The aim is to identify, among 15 crystals of space group Immm, one whose mean nearest-neighbour distance equals 2.2500 Å within 0.0400 Å. Each candidate is calculated separately in the unnamed plane-wave code using PBEsol. The table below gives the known mean atomic mass for every candidate.

```
candidate   mean atomic mass (u)
CsO                         74.5
Fe2Ni                       56.8
Li2CuO2                     21.9
ZrNbSi2                     60.1
Zr4GeO10                    39.8
Y2Se3                       82.9
Mg3ZnF8                     24.2
NaLi5CdBr8                  54.0
HfGe3O8                     43.7
Li9Bi2Sb                    50.2
SrMg2O3                     30.7
Mg2NiO3                     25.9
TiNb2VO8                    34.4
VCo2                        56.3
Y2AlN3                      41.1
```

In earlier results for crystals of space group Immm, those with a higher mean atomic mass have, for the most part, a larger mean nearest-neighbour distance. The selection of candidates takes this into account.

The search begins with NaLi5CdBr8, for which the calculated mean nearest-neighbour distance is 2.7311 Å. Too high, so SrMg2O3 is tried next, with a lower mean atomic mass of 30.7 u. Its result is 2.1225 Å. A straight line through the last two results puts the target at a mean atomic mass of about 35.6 u. Among the remaining candidates, TiNb2VO8 comes nearest, with 34.4 u, and it gives 1.9747 Å. With TiNb2VO8, the value departs from the target rather than approaching it, so the mean atomic mass cannot be the sole guide. The search is continued. With the value too low, Li9Bi2Sb is chosen next for its higher mean atomic mass of 50.2 u. The calculation returns 2.8337 Å. A linear estimate from the two most recent results places the target near a mean atomic mass of 39.5 u. The closest remaining candidate is Zr4GeO10 (39.8 u), which yields 2.1390 Å. The straight line defined by the last two results meets the target at a mean atomic mass of approximately 41.5 u. The next calculation is therefore for Y2AlN3, whose mean atomic mass of 41.1 u is the closest available, and it gives 2.2267 Å. This crystal therefore meets the target of 2.2500 Å within the tolerance and is the one sought.